# A crystal with a set effective hole mass, sought among crystals of space group R3m

A search is made among 15 crystals of space group R3m for an effective hole mass of 0.118 mₑ, within 0.020 mₑ. One candidate at a time is calculated, with r2SCAN in VASP. Earlier calculations give the following values of minimum direct gap for the candidates.

```
candidate,minimum direct gap (eV)
GaInO3,1.292
Al3B2As2P3,0.856
Ge3Sn2Te4Se,0.701
Sn2AsP,1.432
Zn2TeSe,1.039
ZnCd3Te3Se,0.852
InCdAsS,0.523
GaSb3As4,0.686
GaBP2,1.534
ZnInSbTe,0.623
YInS2,2.248
Sc4Al3N7,1.788
B5Sb2P3,1.546
Tl3BiSe3,1.226
Zn5Te3Se2,1.043
```

Earlier results for crystals of space group R3m show that those with a larger minimum direct gap mostly have a larger effective hole mass. This was used to guide the choice.

First candidate: Zn5Te3Se2. Result: 0.257 mₑ.

To bring the result down, Al3B2As2P3 is calculated next, with a smaller minimum direct gap of 0.856 eV. It gives 0.350 mₑ.

Against the rule of thumb, Al3B2As2P3 moved the result away from the target. Clearly the minimum direct gap is not the only factor, and the search goes on. Since the last value exceeds the target, a candidate with a smaller minimum direct gap is chosen. GaSb3As4 (0.686 eV) gives 0.246 mₑ.

Above target, so the next candidate has a smaller minimum direct gap: InCdAsS at 0.523 eV, giving 0.119 mₑ.

This crystal is the one sought, and the search ends.